Band gap of crystals of space group Cm that contain nitrogen and selection of a candidate

Among 11 crystals of space group Cm that contain nitrogen, a crystal with a band gap of 1.1 eV ± 0.1 eV is sought. Candidates are calculated one after another using FLEUR at the LDA level. These calculations start from structures relaxed with a different method, r2SCAN. For guidance, the mean atomic mass of every candidate, known in advance, is tabulated below.

| candidate | mean atomic mass (u) |
|---|---|
| YSc4InN6 | 39 |
| YScAlN3 | 34 |
| Sc3Al2InN6 | 32 |
| NbN | 53 |
| Hf5P2CN2 | 99 |
| Y2Sc3AlN6 | 35 |
| TiWN | 82 |
| AlIn3N4 | 53 |
| WN | 99 |
| Y2AlIn3N6 | 53 |
| Al2AsN | 36 |

For crystals of space group Cm that contain nitrogen, earlier results indicate that the band gap is mostly smaller where the mean atomic mass is higher. The candidates are chosen on this basis.

A first calculation for YSc4InN6 gave a band gap of 0.5 eV. Being below the target, the result points to a lower mean atomic mass. For Sc3Al2InN6 (mean atomic mass 32 u), the calculation gave 1.1 eV. The value falls within the tolerance, so the search was stopped at this crystal.